To find which of 13 crystals of space group R-3m reaches a volume per atom of 23.806 Å³ within 0.600 Å³, the candidates are calculated one by one with PBE in VASP.

Each candidate's mean atomic mass is known in advance, as the following table shows.

```
candidate	mean atomic mass (u)
Sn2TeSe	111.0
Zr5Hf2N7	65.1
SrCaO2	39.9
ZrCu	77.4
Mg4Cu3O7	28.6
Mg6ZnO7	23.1
HgAsSe2	108.4
Sm2Cr15Ga2C3	57.1
Mn3NiPd4Ge2	79.4
Pd2Pt3	159.6
Sc3Al4GaN8	26.5
Na4Tl2SeC	74.0
MnCuSe2	69.1
```

Among crystals of space group R-3m, a higher mean atomic mass has mostly gone with a larger volume per atom in earlier results, and the choice of candidates follows this.

The first candidate is MnCuSe2, with a volume per atom of 18.099 Å³.

To bring the value up, the next candidate is HgAsSe2, whose mean atomic mass is higher at 108.4 u. The result is 23.812 Å³.

Since the result is close enough to the target of 23.806 Å³, this is the crystal sought, found after two runs.